# Finding the pressure that gives MnSnO3 (R-3) a target lattice parameter a

For MnSnO3 (R-3), we look for the pressure that gives a lattice parameter a of 5.338 Å within 0.004 Å, using PBEsol calculations in GPAW. Runs are possible only at 0, 3, 6, 9 and 12 GPa, and the search therefore stays within this set.

At 0 GPa, the first calculation yields 5.358 Å. So far the value is too high. We know that pressure usually shortens the lattice parameters. The next run therefore uses 6 GPa and returns 5.317 Å. A linear estimate from the last two runs places the target near 2.9 GPa. We run at 3 GPa, the closest setting available, and obtain 5.336 Å. The result meets the target of 5.338 Å within the tolerance, so the search stops here.

The table below lists all runs described above, in the order in which we make them.

```
pressure (GPa)  a (Å)
0               5.358
6               5.317
3               5.336
```